Which of the crystals of four elements has the wanted Young's modulus?

We search 10 crystals of four elements for a Young's modulus of 269.43 GPa, within 10.00 GPa, calculating one candidate after another with PBEsol as implemented in the unnamed plane-wave code.

For reference, the following table lists the formation energy of each candidate, taken from earlier calculations.

| candidate | structure | formation energy (eV/atom) |
|---|---|---|
| YSc2Al2N5 | R-3m | -1.599 |
| Zn2Cd4SeS5 | P3m1 | -0.656 |
| Al4SbAsP2 | Cm | -0.392 |
| CaPdBN | P4/nmm | -0.987 |
| HfZnCu2Se4 | I-4 | -0.572 |
| ZrNbTe2Se2 | P2/m | -0.843 |
| SiGeSnN4 | Pm | -0.286 |
| InSb2BrO4 | P4/mmm | -1.376 |
| ZnCdC2N4 | R-3m | 0.039 |
| ZrHfTi2N4 | P4/mmm | -1.856 |

Earlier work on crystals of four elements suggests a helpful rule for them: where the formation energy is higher, the Young's modulus is mostly lower. This guides the choice. The search opens with ZrNbTe2Se2, and its Young's modulus is 57.73 GPa. The value falls short, so we move to ZrHfTi2N4, with a lower formation energy of -1.856 eV/atom, and obtain 447.13 GPa. A straight line through the last two results puts the target at a formation energy of about -1.394 eV/atom. Of the remaining candidates, InSb2BrO4 (-1.376 eV/atom) comes closest, and it gives 106.21 GPa. A linear estimate from the last two results points to a formation energy near -1.606 eV/atom. The nearest remaining candidate is YSc2Al2N5, at -1.599 eV/atom, which yields 333.18 GPa. Taken together, the results and the rule behind the search suggest that the wanted crystal has a formation energy somewhere between -1.599 eV/atom and -1.376 eV/atom. Among the candidates not yet tried, there is none in that range, and so the search closes without a match. Of everything computed, YSc2Al2N5's 333.18 GPa came nearest.